Goal: find which of 8 crystals that contain bromine comes to a shear modulus of 15.44 GPa, within 0.30 GPa. I ran PBE in SIESTA 5.4.2, one candidate after another. The volume per atom of each candidate is already known from earlier calculations, and I list it in the table below.

| candidate | structure | volume per atom (Å³) |
|---|---|---|
| Na4Br3F | Pm-3m | 24.82 |
| K4HBr3 | Pm-3m | 35.60 |
| NaLiBrCl | R3m | 22.00 |
| Cs2ScInBr6 | Fm-3m | 38.36 |
| BaBr2 | fluorite | 39.04 |
| Cs2InSbBr6 | Fm-3m | 40.06 |
| Li4I3Br | Pm-3m | 25.68 |
| Li4IBr3 | Pm-3m | 22.56 |

Among crystals that contain bromine, a larger volume per atom has mostly gone with a lower shear modulus in earlier results, so I let that guide which candidate to try. I started with BaBr2, which gives 8.75 GPa. Below the target, so I went to a smaller volume per atom. Li4I3Br (25.68 Å³) gives 15.31 GPa. This is the crystal I was looking for, so the search ends here.